**Determination of the share of Cd replaced by Mg that yields a prescribed Young's modulus in CdS (zinc blende)**

For CdS (zinc blende), the share of Cd replaced by Mg giving a Young's modulus of 49.0 GPa within 0.5 GPa is searched for, using r2SCAN as implemented in the unnamed code. The settings considered here are restricted to 0, 25, 50, 75 and 100 %.

The first run, at 50 %, yields 51.4 GPa.
The result exceeds the target. A second run, at 100 %, is needed to establish the direction, and it gives 56.9 GPa.
A linear estimate from the last two runs places the target near 28 %. The closest setting available is 25 %, and it yields 48.9 GPa.
The result is therefore sufficiently close to the target of 49.0 GPa, and no further runs were needed.